Search over pressure for a target lattice parameter b of Ge4Te2SeS (C2/m)

For Ge4Te2SeS (C2/m), the pressure is sought at which the lattice parameter b equals 3.942 Å to within 0.003 Å. The runs were made in VASP 6.6.1 with LDA. The runs are limited to 0, 1, 2 and 3 GPa, and no other settings can be calculated.

A first run was made at 2 GPa, giving 3.962 Å. The result so far is too high. Given that pressure usually shortens the lattice parameters, the appropriate next setting is 3 GPa, and the value obtained with it is 3.944 Å. The value is accepted, since it falls within the tolerance of the target. The search ends after two runs.